Task: among 15 crystals that contain tungsten, find one with a maximum zone-centre phonon frequency without LO shift of 422.8 cm⁻¹ ± 30.0 cm⁻¹. Candidates are calculated one by one with PET-MAD-S 1.6 in UPET.

The table below lists the mean nearest-neighbour distance for each candidate, as obtained in earlier calculations.

| candidate | structure | mean nearest-neighbour distance (Å) |
|---|---|---|
| TaCu2W | Heusler | 2.64 |
| TiW2MoSi5 | Cm | 2.59 |
| WMoO5 | I4mm | 1.87 |
| WSe3 | P4/ncc | 2.35 |
| TaNb3W4 | Cmmm | 2.75 |
| TaWSi3Ge | Cm | 2.63 |
| ZrHf2WC4 | C2/m | 2.25 |
| WSnO5 | Cm | 1.90 |
| WO2 | P4_2/mnm | 1.96 |
| V3W5 | Im-3m | 2.69 |
| WMoN2 | Pnnm | 2.17 |
| Ta3WMo4N4 | P4mm | 2.18 |
| Hf4WN5 | I4/mmm | 2.21 |
| TiWSi4 | F222 | 2.52 |
| Zr3WMo2N6 | P3m1 | 2.23 |

Among crystals that contain tungsten, earlier results indicate that a larger mean nearest-neighbour distance mostly goes with a lower maximum zone-centre phonon frequency without LO shift. The choice of candidates was guided by this.

TaWSi3Ge is calculated first: 366.5 cm⁻¹. Too low. Next is TiW2MoSi5, whose mean nearest-neighbour distance is smaller (2.59 Å). Result: 415.5 cm⁻¹. This result meets the target of 422.8 cm⁻¹, so the crystal sought has been found, after two runs.